# Tuning the minimum direct gap of W2SeS3 (P3m1) by biaxial strain in the (0001) plane

Calculations with LDA (VWN) in FLEUR MaX-R8.1 were used to determine the biaxial strain in the (0001) plane for which W2SeS3 (P3m1) reaches a minimum direct gap of 1.54 eV, within 0.01 eV. All structures were relaxed with PBE+D3(BJ) before these calculations. The available runs are restricted to -1, -0.5, 0, +0.5 and +1 %, and intermediate settings were not computed.

At 0 %, the starting point, the result is 1.43 eV. This is too low, and since one run does not show which way to go, we made a second run at +0.5 %, which gives 1.36 eV. By a linear estimate from the last two results the target lies near -0.79 %, so the next run was at -1 %, the closest available, giving 1.58 eV. From a straight line through the two latest points, the target should lie at about -0.73 %. The closest setting, -0.5 %, gives 1.51 eV. Between the neighbouring settings -1 % and -0.5 % the result crosses the target of 1.54 eV, but neither lies within the tolerance, so no available setting fits. Of the two, -0.5 % comes closest with 1.51 eV, and a linear estimate puts the target at about -0.71 %.